Question: at which biaxial strain in the (111) plane does the minimum direct gap of Mg2OsH6 (Fm-3m) reach 3.33 eV, within 0.01 eV? Calculations with PBE in CP2K answer it. Structures come from an earlier relaxation with PBEsol. Settings are limited to -1.5, 0, +1.5 and +3 %.

A first run at -1.5 % yields 3.38 eV. Because the first run already sits at the end of the available range and its result is too high, the search continues on the one remaining side with +1.5 %, which yields 3.33 eV. This is within tolerance of the target, so the search ends.